The question here is at which biaxial strain in the (001) plane the net spin moment per atom of MnGe (P2_13) reaches 0.82 μB, within 0.01 μB. We'll answer it with PBEsol calculations in GPAW. Keep in mind that the choices are -1.5, -0.75, 0, +0.75 and +1.5 %. We can't do a run at any other setting.

First try: +0.75 %, which gives 0.93 μB. That's too high, and from one run we can't tell which way to go, so we try +1.5 %. It gives 0.95 μB. The last change went the wrong way. On the other side, at 0 %, we get 0.91 μB.

Right direction, not enough. Next we try −0.75 %, further along, and get 0.88 μB. If you draw a straight line through the last two points, it reaches the target near −2.25 %. So we go to −1.5 %, the closest available, and get 0.82 μB. That's within the tolerance of the target, so we can stop here.